The target is a strain normal to the plane of −1.2 % ± 0.1 % for TiWO4 (Cmmm). The required biaxial strain in the (001) plane is found from PBE runs in VASP 6.6.1. Calculations are available only at -1.5, -0.75, +0.75 and +1.5 %.

The run at −1.5 % returns 1.5 %. The result so far is too high. Given that a crystal that is stretched in a plane usually gets thinner across it, −0.75 % is run next and yields 0.7 %.

The last two results, joined by a straight line, meet the target near +1.03 %. At +0.75 %, the closest available setting, the value is −0.6 %. A linear estimate from the last two runs points to about +1.44 %. We run the nearest setting, +1.5 %, and obtain −1.2 %. The result lies within tolerance, so the search stops after four runs.

The table below lists every run in chronological order.

```
strain (%)  normal strain (%)
−1.5                      1.5
−0.75                     0.7
0.75                     −0.6
1.5                      −1.2
```